Finding the volume per atom that gives KCl (CsCl type) a target band gap

For KCl (CsCl type) we ask which volume per atom gives a band gap of 4.57 eV within 0.04 eV. The answer comes from a series of LDA calculations carried out in the unnamed code. We can only run the calculation at the following settings: 23.995, 24.76, 26.203, 26.816, 28.294, 29.425 and 29.992 Å³.

The starting run at 29.425 Å³ comes out at 4.23 eV. The result falls short of the target. To see which way to go, we make a second run at 26.816 Å³, giving 4.59 eV.

This matches the target of 4.57 eV within the tolerance, so the search stops after two runs. Interpolated between the runs, exactly 4.57 eV corresponds to about 26.961 Å³.